# Tuning the volume per atom of HgI (I4/mmm) by pressure

Calculations with rev-vdW-DF2 in Quantum ESPRESSO 7.5 are used to find at which pressure the volume per atom of HgI (I4/mmm) equals 32.75 Å³, within 0.20 Å³. Calculations are available only at 0, 1, 2 and 3 GPa.

The calculation at 3 GPa, the first in the series, gives 31.65 Å³. The value found up to this point is too low. Pressure lowers the volume per atom, so the search moves to 1 GPa, where the result is 34.01 Å³. The last two runs, joined by a straight line, point to about 2.1 GPa. The nearest setting on offer is 2 GPa. It gives 32.68 Å³. The result is within the tolerance, and with that the search is complete after three runs.